Locating the pressure at which TaNbRu2 (P4mm) attains a required mean nearest-neighbour distance

The aim here is to find the pressure for which TaNbRu2 (P4mm) has a mean nearest-neighbour distance of 2.6792 Å, to within 0.0010 Å. Calculations were carried out with UPET at the PET-MAD-S 1.6 level. Runs are available at 0, 2, 4 and 8 GPa and at no other settings.

A calculation at 0 GPa gives a value of 2.7048 Å.

Because pressure usually brings the atoms closer together, a result that is too high points towards 2 GPa. The calculation at that setting gives 2.6981 Å.

A straight line through the last two runs reaches the target at about 7.6 GPa. The nearest available setting is 8 GPa, which gives 2.6790 Å.

This lies within the tolerance, and the search ends here.